Runs with AM05 in SIESTA were carried out on ZnO2 (Pa-3) to find the biaxial strain in the (001) plane that gives a volume per atom of 9.212 Å³, within 0.020 Å³. Calculations can be carried out only at the following settings: -4.5, -3, -1.5 and 0 %.

A first run was made at −1.5 %, giving 9.510 Å³. With the value so far being too high, the search is moved towards −4.5 %, because stretching a crystal usually gives it more volume. This run gives 9.221 Å³. With 9.221 Å³ at −4.5 %, the target is reached within the tolerance after two runs.